## Finding the thickness of a film with (100) faces that gives MgCd2Se3 (I-4m2) a chosen band gap

At what thickness of a film with (100) faces does the band gap of MgCd2Se3 (I-4m2) reach 1.720 eV, to within 0.010 eV? We answer this with calculations using PBEsol in VASP. The runs are restricted to 4.3, 6.4, 8.6 and 10.7 Å, and no other settings can be used.

Starting at 10.7 Å, we obtain 1.599 eV. At the extreme setting the value is too low. With no setting further out to try, the search has to continue on the opposite side, and 8.6 Å is the next candidate. Its result is 1.718 eV. The target of 1.720 eV is met within the tolerance, and the search ends here.